A band gap of 3.3 eV, within 0.1 eV, is wanted from one of 14 crystals that contain sulfur. Calculations with PBEsol0 in VASP 6.6.1 test the candidates one after another. All crystal structures had been relaxed with PBE before these calculations. The candidates and their known mean atomic mass are as follows.

| candidate | structure | mean atomic mass (u) |
|---|---|---|
| Zr2PtSnS8 | C2/c | 62.7 |
| Cs4SnS4 | P-43m | 86.5 |
| LaAsS3 | P2_1/m | 62.0 |
| Sn4PbTe4S | R3m | 122.5 |
| MgPbSeS | R3m | 85.6 |
| GeSn4Te4S | R3m | 109.0 |
| MgCdSeS | P3m1 | 61.9 |
| K4SnS4 | P-43m | 44.8 |
| ZnCdSeS | P3m1 | 72.2 |
| Cd2HgS3 | P3m1 | 86.9 |
| Rb4SnS4 | P-43m | 65.4 |
| ZnCdHg2S4 | Cm | 88.4 |
| Zn3CdS4 | P-43m | 54.6 |
| ZnHgSeS | R3m | 94.3 |

For crystals that contain sulfur, earlier results show that a higher mean atomic mass mostly goes with a smaller band gap. This guides the choice.

LaAsS3 is tried first. Its band gap is 2.9 eV. The result falls short of the target, so a lower mean atomic mass is needed. MgCdSeS has 61.9 u and gives 2.7 eV. The result for MgCdSeS went the wrong way. The mean atomic mass does not fully control the result. The search continues. Since the value is too low, the next candidate has a lower mean atomic mass. That is K4SnS4, with 44.8 u. Its result is 3.5 eV. Assuming a straight line through the last two results, the target lies at a mean atomic mass of about 49.1 u. We pick Zn3CdS4, whose mean atomic mass of 54.6 u is closest, and get 3.4 eV. This is the crystal we looked for.